## Finding the strain along [11-20] under uniaxial stress that gives SiC (P6_3mc) a chosen mean nearest-neighbour distance

At what strain along [11-20] under uniaxial stress does the mean nearest-neighbour distance of SiC (P6_3mc) come to 1.8718 Å, give or take 0.0010 Å? This search answers the question with PBE calculations run in VASP. Runs are available at -3, -1.5, 0, +1.5 and +3 % and at no other settings.

Starting at −1.5 %, we get a result of 1.8829 Å. The value obtained so far is too high. Since stretching a crystal usually moves its atoms apart, the next run uses −3 %, which gives 1.8716 Å. The result is close enough to the target of 1.8718 Å, and no further runs are needed.